## Finding a crystal with a given basal-plane thermal expansion coefficient at 300 K among crystals of space group R-3m

Of 8 crystals of space group R-3m, one was sought with a basal-plane thermal expansion coefficient at 300 K of 16.1 ×10⁻⁶/K, within 1.0 ×10⁻⁶/K. The basal-plane thermal expansion coefficient at 300 K was calculated candidate by candidate, using PET-OMAD-S in UPET. For each candidate the shear modulus had been calculated before. The table gives these values.

| candidate | shear modulus (GPa) |
|---|---|
| ScAlIn2N4 | 108 |
| LuTlTe2 | 17 |
| K4ZnP2 | 8 |
| K3Cu3P2 | 12 |
| RbLuS2 | 23 |
| ZnGeN2 | 103 |
| KYSe2 | 24 |
| SiGe | 45 |

Earlier results for crystals of space group R-3m showed that those with a higher shear modulus mostly had a smaller basal-plane thermal expansion coefficient at 300 K. This guided the choice of candidates.

A first calculation on K3Cu3P2 gave a basal-plane thermal expansion coefficient at 300 K of 54.9 ×10⁻⁶/K. Result too high. Moved to a higher shear modulus with ZnGeN2 (103 GPa): 10.6 ×10⁻⁶/K. Below target, so the search went to SiGe, whose shear modulus of 45 GPa is lower. Result: 2.9 ×10⁻⁶/K. Against the rule of thumb, the value for SiGe moved further from the target. So the shear modulus was not the only factor, and the search continued. Result too low. Moved to a lower shear modulus with LuTlTe2 (17 GPa): 16.2 ×10⁻⁶/K. Its result lay within the tolerance, so this was the crystal looked for. The search ended after four runs.